This section searches 12 films with (010) faces for an ionisation energy of 5.746 eV, with a tolerance of 0.200 eV. Each candidate is calculated in turn with PBE using VASP 6.6.1. For each candidate, the mean nearest-neighbour distance is known from earlier calculations and is given below.

```
candidate       crystal structure    film  mean nearest-neighbour distance (Å)
TaGaO4(010)                Pmc2_1   5.0 Å                               1.9603
Ga4As3P(010)                   Cm   6.0 Å                               2.4262
La2MgTiO6(010)             P2_1/c  11.3 Å                               2.0445
HfSiO4(010)                  Cmmm  13.1 Å                               1.8571
AlIn2SbP2(010)               Imm2   4.3 Å                               2.4883
YTaO4(010)                   P2/c   5.5 Å                               1.9541
Sr2CuO3(010)                 Immm   8.0 Å                               2.1170
KSb(010)                   P2_1/c   7.1 Å                               3.1473
Al2GaInN4(010)                 Cm   6.5 Å                               1.8846
CaTi2O5(010)                 Pmmn   5.9 Å                               1.8903
GaAlP2(010)                Pmc2_1  20.2 Å                               2.3577
Al3GaAs3P(010)                 Cm   8.0 Å                               2.4105
```

For films with (010) faces, earlier results indicate that the mean nearest-neighbour distance and the ionisation energy mostly move in opposite directions: a larger mean nearest-neighbour distance tends to accompany a smaller value of ionisation energy. The choice of candidates follows this.

Starting with Al3GaAs3P(010), the ionisation energy is found to be 5.353 eV. To raise the value, the next candidate is GaAlP2(010), with a smaller mean nearest-neighbour distance of 2.3577 Å. Its result is 5.449 eV. Because the result is too low, Sr2CuO3(010) is calculated next. Its mean nearest-neighbour distance of 2.1170 Å is smaller, and it yields 3.601 eV. The result for Sr2CuO3(010) moved away from the target, against the rule of thumb, so the mean nearest-neighbour distance does not account for everything. The search continues. To raise the value, the next candidate is HfSiO4(010), with a smaller mean nearest-neighbour distance of 1.8571 Å. Its result is 7.183 eV. A straight line through the previous two results reaches the target at a mean nearest-neighbour distance of about 1.9614 Å. Calculating TaGaO4(010), the closest remaining candidate at 1.9603 Å, gives 7.870 eV. The value for TaGaO4(010) departs from the expected trend and moves away from the target. This shows that the mean nearest-neighbour distance is not the sole influence. The search continues. To bring the value down, the next candidate is La2MgTiO6(010), with a larger mean nearest-neighbour distance of 2.0445 Å. Its result is 5.683 eV. This crystal fulfils the condition, which concludes the search.